Which crystal has a Debye temperature of 530.7 K, within 8.0 K? There are 10 crystals of space group R-3 that contain oxygen to choose from. We calculate the Debye temperature for one at a time, with PBEsol in the unnamed code. The table lists the mean nearest-neighbour distance for each candidate. These values come from earlier calculations.

```
candidate  mean nearest-neighbour distance (Å)
Sr3TeO6                                  2.099
Y2CdSiO6                                 1.930
La2CoCuO6                                1.999
La2MnCdO6                                2.023
GaInO3                                   1.987
Li2NbBiO6                                1.970
In2O3                                    2.124
Al2O3                                    1.853
MgSnO3                                   2.044
Ga2O3                                    1.919
```

To choose, we look at earlier results for crystals of space group R-3 that contain oxygen. There, a lower Debye temperature mostly goes with a larger mean nearest-neighbour distance. We start with GaInO3. The result is 490.5 K. Too low. We move to a smaller mean nearest-neighbour distance and choose Li2NbBiO6 (1.970 Å). This gives 526.3 K. So this is the crystal we wanted. The search took two runs.